Which of 8 crystals that contain tantalum has a cohesive energy of 7.4 eV/atom, within 0.1 eV/atom? To answer this, the cohesive energy is computed with LDA, using the unnamed code, for one candidate at a time. The following table gives the known mean atomic mass of every candidate.

| candidate | structure | mean atomic mass (u) |
|---|---|---|
| Ta2O5 | C2/m | 63.13 |
| TaN | Fm-3m | 97.48 |
| BaTaO3 | Pm-3m | 73.26 |
| Ta2H | C222 | 120.97 |
| Ta2O5 | Cmmm | 63.13 |
| Ta2O5 | Pbam | 63.13 |
| TaSe2 | P-3m1 | 112.96 |
| TaP | I4_1md | 105.96 |

Earlier results for crystals that contain tantalum indicate that the mean atomic mass and the cohesive energy mostly move in opposite directions. Candidates with a higher mean atomic mass are therefore expected to have a lower cohesive energy.

The calculation for BaTaO3, the first candidate, gives 7.9 eV/atom. The result lies above the target, so the search turns to TaN, whose mean atomic mass of 97.48 u is higher. Its calculated value is 9.0 eV/atom. The result for TaN moved away from the target, against the rule of thumb, so the mean atomic mass is not the only factor that matters. The search continues. Since the result is above the target, a crystal with a higher mean atomic mass is chosen next. This is Ta2H, whose mean atomic mass is 120.97 u, and its result is 7.4 eV/atom. This is close enough to the target of 7.4 eV/atom, and the search among the crystals ends here.